### Search over thickness of a film with (010) faces for a target mean nearest-neighbour distance of Zr2HfTiN2 (Amm2)

For Zr2HfTiN2 (Amm2), the thickness of a film with (010) faces was sought at which the mean nearest-neighbour distance equalled 2.129 Å to within 0.001 Å. The mean nearest-neighbour distance was calculated with PBEsol using VASP 6.6.1. The calculations were restricted to 3.8, 7.6, 11.4 and 15.2 Å, and no other settings were available.

Starting at 15.2 Å, the calculation gave a value of 2.158 Å. Because the opening run sat at an extreme of the range and its result exceeded the target, the search continued from the one side left open. Setting 11.4 Å was tried next and yielded 2.153 Å.

The direction of the last step was correct, but the target had not yet been reached. A run at 7.6 Å gave 2.147 Å. Since the last step had not gone far enough, the next run was made beyond it, at 3.8 Å, yielding 2.129 Å. This met the target of 2.129 Å within the tolerance, and no further runs were made.

The following table records every run in the sequence in which it was carried out.

| thickness (Å) | mean nearest-neighbour distance (Å) |
|---|---|
| 15.2 | 2.158 |
| 11.4 | 2.153 |
| 7.6 | 2.147 |
| 3.8 | 2.129 |